**Matching a wanted mean nearest-neighbour distance in Zn3HgSe2S2 (Amm2) by changing the biaxial strain in the (010) plane**

I search for the biaxial strain in the (010) plane that gives Zn3HgSe2S2 (Amm2) a mean nearest-neighbour distance of 2.4046 Å, within 0.0010 Å. The runs use PBEsol in Quantum ESPRESSO 7.5. Keep in mind that the setup allows -1, 0, +1 and +2 % and nothing else.

Starting at 0 %, I get a value of 2.3872 Å.

At this point the result is too low, and stretching a crystal usually moves its atoms apart. That points to +2 %, and the run there gives 2.4045 Å.

That result is close enough to 2.4046 Å, and the search ends after two runs.